## Search among crystals that contain sulfur for a crystal with a given bulk modulus

Among 8 crystals that contain sulfur, a crystal with a bulk modulus of 29 GPa, within 1 GPa, was sought. Candidates were calculated one after another using PBE+D3(BJ) in GPAW. Earlier calculations had already given volume per atom for every candidate. These values are listed below.

```
candidate         volume per atom (Å³)
Hf3Se5S (P3m1)                   23.74
Cu2WSe2S2 (P2)                   22.24
WMoS4 (P-6m2)                    17.33
ReSeS (P-6m2)                    17.73
Ga3InS4 (P3m1)                   22.70
Al4Te2SeS (P3m1)                 26.51
SnSeS (P2/m)                     23.98
HfSnS4 (P-3m1)                   22.05
```

In earlier results for crystals that contain sulfur, a lower bulk modulus was mostly found where the volume per atom was larger. This trend guided the search.

For the first candidate, ReSeS, the calculated bulk modulus was 40 GPa. The result was above the target, so the next candidate had a larger volume per atom. This was HfSnS4 (22.05 Å³), which gave 38 GPa. To bring the value down toward the target, SnSeS was taken next for its larger volume per atom of 23.98 Å³. The result was 35 GPa. Being too high, the value called for a crystal with a larger volume per atom. Al4Te2SeS, at 26.51 Å³, was chosen and gave 29 GPa. This crystal met the tolerance, and the search ended with it. In total, four runs were made.